**Solving for the biaxial strain in the (10-10) plane at which SiC (P6_3mc) reaches a target maximum zone-centre phonon frequency without LO shift**

The biaxial strain in the (10-10) plane is varied for SiC (P6_3mc). The aim is a maximum zone-centre phonon frequency without LO shift of 942.49 cm⁻¹, with a tolerance of 2.00 cm⁻¹. The unnamed code computes each run with PBEsol. We can run the calculation at -1, -0.5, 0, +0.5 and +1 %, and at no other setting.

First run: at 0 %, the value is 933.15 cm⁻¹. Too low. A single run cannot show the direction. The next run is at +0.5 %. It yields 922.79 cm⁻¹.

Draw a straight line through the last two points. It meets the target near −0.45 %. At −0.5 %, the closest setting, we get 943.46 cm⁻¹. This is close enough. The search is complete after three runs.